The aim is to find the pressure at which the Fermi velocity of NbVC2 (P-6m2) reaches 2.97 ×10⁵ m/s, within 0.01 ×10⁵ m/s. This is determined by calculations with PBE in GPAW. Runs can be carried out at 0, 5, 10 and 15 GPa only.

Starting at 0 GPa, the value obtained is 2.88 ×10⁵ m/s.

At the extreme setting used first, the computed value is too low. The remaining settings lie on a single side, and 10 GPa is taken next. It gives 2.96 ×10⁵ m/s.

The deviation from 2.97 ×10⁵ m/s is within the tolerance. The search is therefore complete after two runs.